Selecting one of the crystals that contain oxygen by its elastic constant C33

We looked for a crystal with an elastic constant C33 of 110 GPa, within 8 GPa, among 11 crystals that contain oxygen. Each candidate was calculated in turn with MACE-MPA-0 in MACE.

Values of the formation energy, known for each candidate from earlier work, are given in the table below.

| candidate | formation energy (eV/atom) |
|---|---|
| In2CdGeO6 (P-6m2) | -1.454 |
| BaMgSO (R3m) | -1.916 |
| SmTiSO2 (P4/mmm) | -2.523 |
| LaZnPO (R-3m) | -1.977 |
| NdTiSO2 (P4/mmm) | -2.554 |
| Hf3NbO8 (P4/mmm) | -3.368 |
| Sr2SnPbO6 (P4/mmm) | -2.043 |
| La2ScAlO6 (R-3) | -3.558 |
| Zr2HfSiO8 (I-42m) | -3.393 |
| Sr2NbPbO6 (P4/mmm) | -2.374 |
| MgAl2PbO6 (P4/mmm) | -2.115 |

Earlier results for crystals that contain oxygen had shown that those with a higher formation energy mostly had a lower elastic constant C33, and this guided the choice.

1. Starting with MgAl2PbO6, the calculation gave 210 GPa.
2. This was too high, so a crystal with a higher formation energy was taken next: In2CdGeO6, whose formation energy was -1.454 eV/atom. It gave 62 GPa.
3. A straight line through the two most recent results met the target at a formation energy of about -1.668 eV/atom. Since BaMgSO came nearest with -1.916 eV/atom, it was taken next and gave 107 GPa.

The crystal BaMgSO met the target with 107 GPa, after three runs.